The goal is a crystal with a minimum direct gap of 6.36 eV, within 0.20 eV, from among 13 crystals of space group I-4m2. Each candidate is computed separately using SCAN in VASP.

The table lists the formation energy of each candidate, taken from earlier calculations.

```
candidate,formation energy (eV/atom)
Si5Sn,0.12
KInF4,-2.73
Si5Ge,0.01
Al2BAsP2,-0.34
KScF4,-3.72
Al2InAsP2,-0.55
Cd3SeS2,-0.74
ZrTiO4,-3.57
Si4Ge5Sn,0.07
Al2GaAsP2,-0.59
In5As2P3,-0.32
KGaF4,-2.87
Si3Ge5Sn2,0.09
```

In earlier results for crystals of space group I-4m2, the formation energy and the minimum direct gap mostly move in opposite directions: a higher formation energy comes with a smaller minimum direct gap. The search uses this.

Al2GaAsP2 is calculated first and gives a minimum direct gap of 1.99 eV. Since the value is too low, the search moves to a lower formation energy. ZrTiO4, with -3.57 eV/atom, gives 2.90 eV. A value below the target calls for a lower formation energy. The choice is KScF4, whose formation energy is -3.72 eV/atom, and its result is 6.44 eV. This is the crystal sought. The search ends after three runs.